Search over biaxial strain in the (001) plane for a chosen strain normal to the plane of SiO2 (rutile)

The target was a strain normal to the plane of 1.70 % for SiO2 (rutile), within 0.20 %, reached by varying the biaxial strain in the (001) plane. The calculations used PET-OMat-S in UPET. Runs were possible only at -3, -1.5, +1.5 and +3 %.

The search started at +3 %, which gave -1.37 %. It is known that a crystal that is stretched in a plane usually gets thinner across it. Because the current value was too low, +1.5 % was chosen next. It gave -0.74 %. A straight line through the two latest runs gave about -4.3 % for the target, so the next run was at -3 %, the closest available. It gave 1.73 %. The search stopped at -3 %, where the result of 1.73 % met the target.